Finding the biaxial strain in the (100) plane that gives Li2Ag2Sn2Sb3As (Fmm2) a target mean nearest-neighbour distance

The target is a mean nearest-neighbour distance of 2.7066 Å for Li2Ag2Sn2Sb3As (Fmm2), within 0.0007 Å. We calculate with PET-OMat-S in UPET to locate the biaxial strain in the (100) plane that gives it. Runs are available at -2.4, -1.6, -0.8 and 0 % and at no other setting.

A first calculation at 0 % gives 2.7160 Å.

The value so far is too high. Since stretching a crystal usually moves its atoms apart, the search moves to -0.8 %, which gives 2.7105 Å.

Drawing a straight line through the last two results places the target near -1.37 %. We take -1.6 %, the nearest setting we can use, and obtain 2.7063 Å.

This is within the tolerance, so the search ends.

The table that follows summarizes the runs above, ordered as we make them.

| strain (%) | mean nearest-neighbour distance (Å) |
|---|---|
| 0 | 2.7160 |
| -0.8 | 2.7105 |
| -1.6 | 2.7063 |